A screen of crystals of space group Pmmn by density

The aim is to find, among 10 crystals of space group Pmmn, a crystal with a density of 8.741 g/cm³ within 0.200 g/cm³. Candidates are calculated one after another with PBE in the unnamed code.

The table below lists the mean atomic mass of each candidate, which is already known.

<table>
<tr><th>candidate</th><th>mean atomic mass (u)</th></tr>
<tr><td>TaNi3</td><td>89.3</td></tr>
<tr><td>MgCo2O4</td><td>29.5</td></tr>
<tr><td>BaSrCuO3</td><td>56.1</td></tr>
<tr><td>CaCo2O4</td><td>31.7</td></tr>
<tr><td>WSiGe</td><td>94.9</td></tr>
<tr><td>ZrHfO4</td><td>55.6</td></tr>
<tr><td>LiSbSe2</td><td>71.7</td></tr>
<tr><td>BaSrO4</td><td>48.2</td></tr>
<tr><td>Cu3Sn</td><td>77.3</td></tr>
<tr><td>Cu3Sb</td><td>78.1</td></tr>
</table>

Within crystals of space group Pmmn, those with a higher mean atomic mass have mostly shown a higher density in earlier results, and this guides the search. The search begins with BaSrCuO3. Its density is 5.748 g/cm³. The result lies below the target. The next candidate therefore has a higher mean atomic mass: Cu3Sb, at 78.1 u, which gives 8.551 g/cm³. This crystal meets the target within the tolerance, which ends the search after two runs.